Here the task is to tune the pressure until the volume per atom of ZrTiGe2O6 (P4/mmm) is 12.082 Å³, within 0.030 Å³. The runs are done with PBEsol in VASP 6.6.1. Keep in mind that runs exist for 0, 2, 4, 6 and 8 GPa only.

At 0 GPa, the first calculation gives 12.584 Å³. We move to 2 GPa, since the value so far is too high and pressure lowers the volume per atom. This run gives 12.444 Å³. Fitting a straight line through the last two runs gives about 7.2 GPa for the target. The next run is therefore at 8 GPa, the nearest available setting, and gives 12.074 Å³. This lies within the tolerance of the target, so no further runs are needed.